Our task is to find, among 11 crystals that contain zinc, a crystal whose band gap is 2.0 eV, within 0.1 eV. We use r2SCAN in GPAW 26.7.0 and calculate one candidate after another.

Before we start, it helps to look at the formation energy of each candidate. These values come from earlier calculations:

```
candidate      structure  formation energy (eV/atom)
Mn3ZnTe4           P-43m                      -0.540
CaZn2Sb2           P-3m1                      -0.563
ZnCdIN               R3m                       0.119
Mg2ZnCdHg2Te6       Pmm2                      -0.602
Zn3InAs2P          P-6m2                      -0.136
ZnCu2PbS4         Pmn2_1                      -0.491
ZnCdTe2             R-3m                      -0.299
Zn2Ge2As3P            C2                      -0.251
VZnAsO6               Cm                      -1.777
Mg3Zn3Cd2Te8        Cmm2                      -0.741
HgZnTe2           P4/mmm                      -0.124
```

Earlier results tell us something useful about crystals that contain zinc: when the formation energy is higher, the band gap is mostly smaller. This guides which candidate we pick.

First we calculate ZnCdTe2 and get a band gap of 0.0 eV. Since the result is too low, the next candidate should have a lower formation energy. We take VZnAsO6 (-1.777 eV/atom) and get 2.5 eV. To bring the value down, we go to a crystal with a higher formation energy: Mg2ZnCdHg2Te6, at -0.602 eV/atom. This gives 1.1 eV. The value is below the target. We move to a lower formation energy and pick Mg3Zn3Cd2Te8, with -0.741 eV/atom, which gives 2.0 eV. So this is the crystal we were looking for, and the search stops here after four runs.